Finding the share of F replaced by Br that gives NaF (rock salt) a chosen longitudinal speed of sound

Here the share of F replaced by Br serves as the setting to be tuned. The goal is a longitudinal speed of sound of 5.01 km/s for NaF (rock salt), within 0.20 km/s, as calculated with PBE in VASP 6.6.1. Each calculation must use one of the settings 0, 25, 50, 75 and 100 %. Settings outside this list are not available.

Starting at 100 %, the calculation returns 3.33 km/s. The first run was made at an extreme setting. Its result was too low. This left only the settings on one side as candidates. The next choice was 50 %, which gave 4.00 km/s. A larger step in the same direction is needed. The run at 25 % gives 4.59 km/s. Drawing a straight line through the last two points places the target near 7 %. At 0 %, the nearest setting, the result is 5.66 km/s. The search ends without a setting that meets the target. The results for the neighbouring settings 0 % and 25 % enclose the target of 5.01 km/s. Both lie outside the tolerance. The better of the two is 25 %, which gives 4.59 km/s. Interpolating linearly between them gives about 15 % for the target.